The search for a given mean nearest-neighbour distance among crystals that contain niobium

Calculations with PBE+D3(BJ) in GPAW 26.7.0 are used to find, among 10 crystals that contain niobium, a crystal with a mean nearest-neighbour distance of 2.544 Å, within 0.009 Å. The candidates are treated one at a time. Values of the mean atomic mass, available beforehand for every candidate, are collected in the table below.

```
candidate   structure  mean atomic mass (u)
Nb2W2SeS7          Pm                 71.41
NbSnSe2S2        Pmm2                 72.28
NbPBr            P3m1                 67.93
HfNb3S8          P2/m                 59.47
Nb3MoS8         P-6m2                 52.60
LuNbSe6            Pm                 92.71
NbSbCl           P3m1                 83.37
Nb4SiTe4         Pbam                101.12
NbWMo2S8         Pmm2                 60.43
NbMoTe2Se2       P3m1                100.33
```

In selecting candidates, use is made of the observation, based on earlier results for crystals that contain niobium, that a higher mean atomic mass is mostly associated with a larger mean nearest-neighbour distance.

1. For HfNb3S8, the first crystal considered, the mean nearest-neighbour distance comes out as 2.476 Å.
2. To raise the result, a candidate with a higher mean atomic mass is selected, namely Nb2W2SeS7 (71.41 u). It yields 2.430 Å.
3. This departs from the rule of thumb: the result for Nb2W2SeS7 lies further from the target, so factors other than the mean atomic mass must also play a part. To raise the result, a candidate with a higher mean atomic mass is selected, namely LuNbSe6 (92.71 u). It yields 2.595 Å.
4. A straight line through the last two results places the target at a mean atomic mass of about 86.13 u. Of the remaining candidates, NbSbCl comes nearest, with 83.37 u, and it gives 2.655 Å.
5. The result for NbSbCl moved away from the target, contrary to the rule of thumb, which shows that the mean atomic mass is not the only factor. Since the result exceeds the target, the next candidate is chosen with a lower mean atomic mass. This is NbSnSe2S2, with a mean atomic mass of 72.28 u, and its calculation yields 2.540 Å.

The deviation from the target lies within the tolerance. This crystal is accordingly the one sought, found after five runs.